Among 11 crystals that contain caesium I want to find one with a minimum direct gap of 2.69 eV, within 0.30 eV. The minimum direct gap is computed with HSE03 in VASP for one candidate after another. The geometries used here come from an earlier relaxation with r2SCAN, which is a different method. For every candidate the mean atomic mass is known in advance, as the following table shows.

| candidate | structure | mean atomic mass (u) |
|---|---|---|
| CsMgF3 | cubic perovskite | 42.8 |
| CsScSe2 | R-3m | 84.0 |
| CsZnF3 | cubic perovskite | 51.1 |
| Cs2PdI6 | I4/mmm | 126.0 |
| CsCu2Br3 | Cmcm | 83.3 |
| Cs2SnI4BrCl | I4mm | 111.9 |
| CsLaSe2 | R-3m | 107.4 |
| CsYSe2 | R-3m | 94.9 |
| CsCaF3 | cubic perovskite | 46.0 |
| CsMgCl3 | P6_3/mmc | 52.7 |
| CsCdF3 | cubic perovskite | 60.5 |

Earlier results for crystals that contain caesium show that those with a higher mean atomic mass mostly have a smaller minimum direct gap. I use this to guide my choice.

To begin, I calculate CsZnF3 and obtain a minimum direct gap of 6.40 eV.

Since the value lies above the target, I choose a crystal with a higher mean atomic mass. This is CsScSe2 (84.0 u), which gives 2.73 eV.

That meets the target 2.69 eV within the tolerance, so the search ends with this crystal.